This entry looks for a band gap of 1.01 eV, to within 0.10 eV, among 10 crystals that contain lithium, calculating one candidate at a time with rSCAN in VASP 6.6.1. For the structures, a prior PBE relaxation was used. Known mean atomic mass for all candidates:

```
candidate	mean atomic mass (u)
Li2Mn3SbO8 (C2/m)	30.60
KLiH2O2 (Amm2)	13.34
Li2MgSi2O6 (R-3)	17.30
Ca2LiInO4 (P4/mmm)	33.24
LiCuF2 (P4/mmm)	27.12
LiCuCl2 (P4/mmm)	35.35
Li4GeS3O (Cmc2_1)	23.62
LiCuBr2 (P4/mmm)	57.57
LiCuI2 (P4/mmm)	81.07
Li3Cd3Ag6Sn4 (Cm)	92.51
```

Within crystals that contain lithium, earlier results mostly pair a higher mean atomic mass with a smaller band gap. The selection follows this.

The search starts with Li3Cd3Ag6Sn4, whose band gap comes out at 0.00 eV. The result lies below the target, so the search moves to a lower mean atomic mass. LiCuBr2, at 57.57 u, gives 0.66 eV. The linear estimate from the last two results is a mean atomic mass of about 39.04 u. Of the crystals left, LiCuCl2, at 35.35 u, is nearest, and it gives 0.98 eV. That matches the target within tolerance, and the search ends with this crystal.